This search looks for the strain along [001] under uniaxial stress at which the volume per atom of Ba2TiSnO6 (P4/mmm) equals 13.87 Å³ within 0.01 Å³. Each run is a PBE calculation in GPAW 26.7.0. In this workflow I am limited to the settings 0, +0.75, +1.5 and +2.25 %.

At +1.5 %, the first calculation yields 13.92 Å³. At this point the result was too high. It is known that stretching a crystal usually gives it more volume, so the next run used +0.75 % and gave 13.87 Å³. The value is within the tolerance, which completes the search in two runs.